Searching crystals of space group Cmmm that contain platinum for a chosen net spin moment per atom

Our goal is a net spin moment per atom of 0.82 μB, within 0.05 μB, among 12 crystals of space group Cmmm that contain platinum. We compute the net spin moment per atom of one candidate after another with PBEsol in FLEUR.

We already know the density of states near the Fermi level of each candidate from previous calculations. The values are as follows.

```json
[
  {"candidate": "Mn3Ni2Pt", "DOS within 0.2 eV of the Fermi level (states/eV per atom)": 0.65},
  {"candidate": "CoNi2Pt", "DOS within 0.2 eV of the Fermi level (states/eV per atom)": 1.37},
  {"candidate": "Fe3Ni2Pt", "DOS within 0.2 eV of the Fermi level (states/eV per atom)": 0.62},
  {"candidate": "Mn3Zn4Pt", "DOS within 0.2 eV of the Fermi level (states/eV per atom)": 0.65},
  {"candidate": "Fe4Co5Pt", "DOS within 0.2 eV of the Fermi level (states/eV per atom)": 0.95},
  {"candidate": "CoNiPt2", "DOS within 0.2 eV of the Fermi level (states/eV per atom)": 1.24},
  {"candidate": "FeNi2Pt", "DOS within 0.2 eV of the Fermi level (states/eV per atom)": 1.05},
  {"candidate": "Co2NiPt", "DOS within 0.2 eV of the Fermi level (states/eV per atom)": 1.10},
  {"candidate": "Fe2CoPt", "DOS within 0.2 eV of the Fermi level (states/eV per atom)": 0.92},
  {"candidate": "Fe2PdPt", "DOS within 0.2 eV of the Fermi level (states/eV per atom)": 0.64},
  {"candidate": "Fe2NiPt", "DOS within 0.2 eV of the Fermi level (states/eV per atom)": 0.63},
  {"candidate": "Mn2NiPt", "DOS within 0.2 eV of the Fermi level (states/eV per atom)": 0.62}
]
```

Among crystals of space group Cmmm that contain platinum, a higher density of states near the Fermi level mostly goes with a smaller net spin moment per atom, according to earlier results. This guides our next pick.

Our first choice, Co2NiPt, yields 1.11 μB. Too high. A higher density of states near the Fermi level should help, so we try CoNiPt2 (1.24 states/eV per atom) and get 0.83 μB. This is the crystal we are looking for, so the search stops here.